Among 11 crystals that contain indium, one with a mean nearest-neighbour distance of 2.6853 Å ± 0.0400 Å is sought. Each candidate is calculated in turn, using PBE+D3(BJ) in CP2K. Candidates, with mean atomic mass as already known:

| candidate | structure | mean atomic mass (u) |
|---|---|---|
| GaInO3 | R-3 | 46.5 |
| In5SbAs2P2 | R3m | 90.8 |
| In2BiSb | R3m | 140.1 |
| GaInSe2 | P6_3mc | 85.6 |
| CaIn2Si2 | P4mm | 65.2 |
| AlInO3 | P6_3/mmc | 38.0 |
| MgInS2I | P2/m | 66.0 |
| AlGaIn2O6 | Cm | 42.2 |
| InAu | R-3m | 155.9 |
| Ga3InSb4 | Amm2 | 101.4 |
| LiInSe2 | I-42d | 69.9 |

Earlier results for crystals that contain indium show that those with a higher mean atomic mass mostly have a larger mean nearest-neighbour distance. This guides the choice of candidates.

The search begins with In2BiSb, which gives 2.8674 Å.

Above target. Ga3InSb4, whose mean atomic mass is lower at 101.4 u, gives 2.6899 Å.

With a target of 2.6853 Å, this crystal meets the criterion, and no further crystals are needed.